Calculations with rVV10 in VASP were made to find at which biaxial strain in its plane the band gap of BiSbTe2Se (single layer) would come to 0.626 eV, with a tolerance of 0.020 eV. No settings other than 0, +1, +2 and +4 % could be used for the runs.

The first run, at 0 %, gave 0.686 eV.

The first run used the extreme setting at one end of the available range, and its value was already too high. Only settings on one side of it could therefore bring the value down, and the next run used +2 %, which gave 0.534 eV.

A linear estimate from the last two runs placed the target near +0.8 %. The run was made at the nearest available setting, +1 %, and gave 0.626 eV.

This lay within the tolerance of the target, and the search ended there after three runs.